This entry searches 13 crystals that contain indium for one with a volume per atom of 13.682 Å³, allowing 0.500 Å³. I calculate candidates in turn with SevenNet-l3i5+D3(BJ), using SevenNet 0.13.0.

Here is the mean atomic mass of each candidate, known beforehand.

| candidate | structure | mean atomic mass (u) |
|---|---|---|
| Al3InN4 | P-43m | 31 |
| GaInS2 | P-6m2 | 62 |
| AlIn2P3 | P3m1 | 58 |
| InAs | wurtzite | 95 |
| Ga2InAs3 | P6_3mc | 80 |
| GaInO3 | Cm | 47 |
| In2PO5 | P-1 | 43 |
| Al2Ga3InAs6 | P31m | 69 |
| InCuO2 | R-3m | 53 |
| In2O3 | R3m | 56 |
| Al2GaInN4 | Cm | 37 |
| Sc3InN4 | P2_1/m | 38 |
| ScZnInO4 | R3m | 41 |

The choice is guided by earlier results for crystals that contain indium. In these, crystals with a higher mean atomic mass mostly also have a larger volume per atom.

The first candidate is Ga2InAs3, and its volume per atom comes out as 24.811 Å³. Since the value is too high, a lower mean atomic mass is needed. GaInO3 has 47 u and gives 12.238 Å³. The last two results, on a straight line, call for a mean atomic mass near 51 u. InCuO2 comes closest with 53 u and gives 13.848 Å³. The search is complete after three runs, since this crystal is the one that was looked for.